Matching a wanted band gap with one of the crystals that contain lithium

We look for a band gap of 1.74 eV, within 0.10 eV, among 11 crystals that contain lithium, calculating one candidate at a time with RPBE in GPAW. The crystal structures were relaxed beforehand with another method, PBE.

This table lists the known mean atomic mass of each candidate.

\begin{tabular}{lr}
\hline
candidate & mean atomic mass (u) \\
\hline
LiRh3 (Imm2) & 78.9 \\
KLiTi4O8 (F-43m) & 26.1 \\
Li2TaNbS6 (R3) & 48.0 \\
Li3PSeS3 (Amm2) & 28.4 \\
Li3LaSeC (P3m1) & 41.8 \\
Li2TaAsO6 (R3) & 36.6 \\
Li3PSeS3 (Cm) & 28.4 \\
Li4SnO4 (I4/m) & 23.4 \\
LiLaO2 (P3m1) & 44.5 \\
Li2CO3 (C2/c) & 12.3 \\
LiPt (WC type) & 101.0 \\
\hline
\end{tabular}

Among crystals that contain lithium, a higher mean atomic mass mostly goes with a smaller band gap, according to earlier results. This helps us choose.

We start with Li3PSeS3 (Cm). Its band gap comes out as 2.56 eV. Too high. We pick a crystal with a higher mean atomic mass, Li3LaSeC (41.8 u), and get 1.68 eV. This is the crystal we were looking for.